At which strain along [0001] under uniaxial stress does the band gap of Ga4TeSe3 (P3m1) reach 0.310 eV, within 0.006 eV? We answer this with PBEsol calculations in GPAW 26.7.0. A relaxation with PBE+D3(BJ) provides the crystal structures for these calculations. We can run the calculations only at -0.5, 0, +0.5 and +1 %.

Starting at +0.5 %, we obtain 0.399 eV. Since the value is too high and one point gives no direction, we add a run at -0.5 %, which yields 0.313 eV. That is close enough to the target of 0.310 eV, and the search ends.